The task is to find, among 13 crystals of three elements, a crystal with a band gap of 10.191 eV, within 0.400 eV. Candidates are calculated one at a time with mBJ in VASP 6.6.1. The calculations used structures previously relaxed with PBEsol.

The table below gives the known mean atomic mass of each candidate.

```
candidate         structure  mean atomic mass (u)
LiBO2                 I-42d                 12.44
Pb4SeS3                R-3m                125.49
ZrHfO4                 Pmma                 55.62
GaInO3                  R3c                 46.51
Sr4Sb2O              I4/mmm                 87.14
HgCdTe2               P-4m2                142.05
Ga3InO6                 R-3                 42.00
GaAsO4               P3_121                 34.77
KCu3O2                 R-3m                 43.62
Sn3PbTe4              Pm-3m                134.22
Si6Ge7Sn                 C2                 56.83
RbLiF2                 C2/c                 32.60
SrHfO3     cubic perovskite                 62.82
```

As a guide, earlier data on crystals of three elements show that the band gap is mostly smaller for those whose mean atomic mass is higher.

The calculation for KCu3O2, chosen first, gives a band gap of 1.659 eV.

Since the value falls short of the target, a crystal with a lower mean atomic mass is chosen next. This is LiBO2, at 12.44 u, which gives 10.303 eV.

This matches the target within the tolerance, so this crystal is the one sought.